Finding the strain along [010] under uniaxial stress that gives SiGe6Pb (Amm2) a chosen mean nearest-neighbour distance

We want to find the strain along [010] under uniaxial stress at which SiGe6Pb (Amm2) has a mean nearest-neighbour distance of 2.530 Å, give or take 0.001 Å. To do so, we run calculations with GFN1-xTB in tblite 0.8.0. It helps to keep in mind that the calculations cover just -1.6, -0.8, 0, +0.8 and +1.6 %, and nothing beyond these settings.

The first run, at 0 %, gives 2.524 Å. It is known that stretching a crystal usually moves its atoms apart. Because the result obtained so far is too low, the next run uses +0.8 %, and it yields 2.527 Å. Drawing a straight line through the two most recent results points to about +1.60 %. We take the closest setting, +1.6 %, and get 2.530 Å. This result is within the tolerance, which brings the search to an end.